Aim: among 9 films with (10-10) faces, find one with a surface energy of 0.459 J/m², within 0.070 J/m². Candidates are calculated one by one with PBEsol in GPAW. Values of mean nearest-neighbour distance for the candidates come from earlier calculations and are given below.

| candidate | crystal structure | film | mean nearest-neighbour distance (Å) |
|---|---|---|---|
| HgTe(10-10) | wurtzite | 8.0 Å | 2.75 |
| Mg2ZnO3(10-10) | P-3m1 | 5.2 Å | 1.97 |
| CrPtTe4(10-10) | P-3m1 | 6.9 Å | 2.62 |
| AlP(10-10) | NiAs type | 15.5 Å | 2.49 |
| Al3Pt2(10-10) | P-3m1 | 3.6 Å | 2.47 |
| VPtSi(10-10) | P6_3/mmc | 7.3 Å | 2.36 |
| Li3P(10-10) | P6_3/mmc | 3.6 Å | 2.28 |
| TiTaC2(10-10) | R-3m | 3.6 Å | 2.06 |
| AlCd(10-10) | R-3m | 5.1 Å | 2.74 |

In earlier results for films with (10-10) faces, the surface energy was mostly lower where the mean nearest-neighbour distance was larger. This rule, limited to films with (10-10) faces, informs the selection.

The first candidate is Mg2ZnO3(10-10), with a surface energy of 2.329 J/m². That is too high, so next comes a crystal with a larger mean nearest-neighbour distance: Al3Pt2(10-10), at 2.47 Å. It gives 2.117 J/m². Above the target, so the search moves to a larger mean nearest-neighbour distance. HgTe(10-10), with 2.75 Å, gives 0.147 J/m². A straight line through the two latest results meets the target at a mean nearest-neighbour distance of about 2.71 Å. AlCd(10-10) (2.74 Å) is the nearest still untried, and it gives 0.586 J/m². The search stops here without a result. The target was 0.459 J/m². Going by the rule and the values gathered, the mean nearest-neighbour distance should lie between 2.74 Å and 2.75 Å, yet no candidate still to be tried falls within those bounds. AlCd(10-10) came closest, at 0.586 J/m².